Goal: among 13 crystals that contain ruthenium, find one with a formation energy of −1.5680 eV/atom (tolerance 0.0700 eV/atom). Each candidate is calculated separately in VASP at the RPA@r2SCAN level. The crystal structures were relaxed beforehand with r2SCAN.

Known mean atomic masses of the candidates:

```
candidate,mean atomic mass (u)
Al2Ru (antifluorite),52
NbRuO4 (Cmmm),43
RuO2 (rutile),44
RuWO4 (Cmmm),58
VRu (CsCl type),76
VRuGe (P-6m2),75
RuMo2 (I4/mmm),98
RuSiO4 (Cmmm),32
Al4Co2CuRu (I4/mmm),49
AlCuRu2 (Heusler),73
FeRuSi4 (P4/mmm),45
ZrRuTe (half-Heusler),107
RuSe2 (rutile),86
```

Earlier results for crystals that contain ruthenium show that those with a higher mean atomic mass mostly have a higher formation energy. This guides the choice.

1. Starting with ZrRuTe, the formation energy comes out at −0.7672 eV/atom.
2. The result is above target. Next comes VRu, whose mean atomic mass is lower at 76 u, and it gives −0.2918 eV/atom.
3. For VRu the value went the wrong way. The mean atomic mass alone does not decide the outcome. Since the value is too high, a crystal with a lower mean atomic mass is chosen next. This is RuSiO4, with 32 u, and it gives −1.8538 eV/atom.
4. A straight line through the last two results puts the target at a mean atomic mass of about 40 u. Nearest among those left is NbRuO4 (43 u), which gives −1.8994 eV/atom.
5. Contrary to the guide, NbRuO4 gives a result further from the target. The search goes on with the mean atomic mass as a rough pointer only. To bring the value up, RuWO4 is chosen (mean atomic mass 58 u, higher). Result: −1.5662 eV/atom.

Match found. The search ends with this crystal.